Runs with PBE in VASP were used to locate the share of Y replaced by Al at which the volume per atom of YScN2 (C2) equals 10.00 Å³ to within 0.20 Å³. Runs are restricted to the following settings: 0, 33.3, 66.7 and 100 %.

The first run, at 33.3 %, gives 12.26 Å³. The result lies above the target, so a second point is needed to find the direction. At 66.7 % the value is 11.34 Å³. Still short of the target, though moving the right way. A run further on at 100 % gives 10.09 Å³. With this result inside the tolerance, the search is complete after three runs.